Which of 11 crystals of space group Pm that contain antimony has a formation energy of −0.089 eV/atom, within 0.020 eV/atom? We calculate the formation energy for one candidate at a time with LDA in VASP.

Each candidate's volume per atom has been calculated before, and the values are gathered here.

```
candidate	volume per atom (Å³)
AlGa2SbN4	12.2
GaSb3Te5Se	28.7
Al2InBSb4	26.7
MnCdSb2S2	20.3
AlGaIn2SbAs3	26.1
AlGa2In3Sb6	30.8
Zr4Sb5P3	20.8
CdFeSb2S2	19.7
Al2Ga2In4Sb3As5	27.1
AlGa4InSb6	28.9
ScBiSb2Te6	30.8
```

The choice is guided by earlier results for crystals of space group Pm that contain antimony: those whose volume per atom is larger mostly have a formation energy that is higher.

The first candidate is AlGaIn2SbAs3, with a formation energy of −0.214 eV/atom. That is too low, so we turn to a crystal with a larger volume per atom: GaSb3Te5Se, whose volume per atom is 28.7 Å³. It gives −0.151 eV/atom. The value falls short, so we move to AlGa2In3Sb6, with a larger volume per atom of 30.8 Å³, and obtain −0.090 eV/atom. That makes it the crystal the search was after, and it ends after three runs.